# The pressure that gives ZnGe4S5 (I4/mmm) a chosen volume per atom

At what pressure does the volume per atom of ZnGe4S5 (I4/mmm) come to 18.476 Å³, within a tolerance of 0.070 Å³? Calculations with WC in SIESTA are used to find out. Calculations for this entry are available only at 0, 2, 4 and 6 GPa.

A first calculation at 0 GPa returns 18.965 Å³. So far the result is too high. It is known that pressure lowers the volume per atom, so 4 GPa is the natural next step, and it gives 17.998 Å³. By a linear estimate from the last two runs, the target should lie near 2.0 GPa. Using the closest available setting, 2 GPa, gives 18.445 Å³. This meets the target of 18.476 Å³ within the tolerance, and the search is complete.

For reference, every run mentioned so far appears below, in the sequence in which it was performed.

```
pressure (GPa)	volume per atom (Å³)
0	18.965
4	17.998
2	18.445
```